**Matching the minimum optical phonon frequency to a target across crystals that contain antimony**

One of 11 crystals that contain antimony is wanted whose minimum optical phonon frequency is 65.11 cm⁻¹ within 3.00 cm⁻¹. The minimum optical phonon frequency comes from PET-OMat-S runs in UPET, one crystal per run. For every candidate, the bulk modulus is already available from previous calculations and is listed below.

| candidate | bulk modulus (GPa) |
|---|---|
| Ga3SbPN (Imm2) | 73.0 |
| Ba2AlSb (Amm2) | 27.9 |
| Zr2Co2BiSb (R3m) | 117.5 |
| In3SbAsP (Imm2) | 46.2 |
| Al2GaSbP2 (Imm2) | 66.0 |
| Gd3SbC (Pm-3m) | 74.9 |
| B3SbAsP (P3m1) | 121.6 |
| AlInSbN (P3m1) | 64.4 |
| Y2Sc3InSb6 (Cm) | 56.1 |
| Mn2AlSb (P2_1) | 109.3 |
| AlIn6Sb4P3 (R3m) | 44.3 |

Guide for the choice: in earlier results for crystals that contain antimony, the minimum optical phonon frequency was mostly higher where the bulk modulus was higher.

Starting with Mn2AlSb, the minimum optical phonon frequency comes out at 92.79 cm⁻¹.

Above the target. Next is Ga3SbPN, whose bulk modulus is lower at 73.0 GPa, with a result of 66.20 cm⁻¹.

This is the crystal that was looked for. Total: two runs.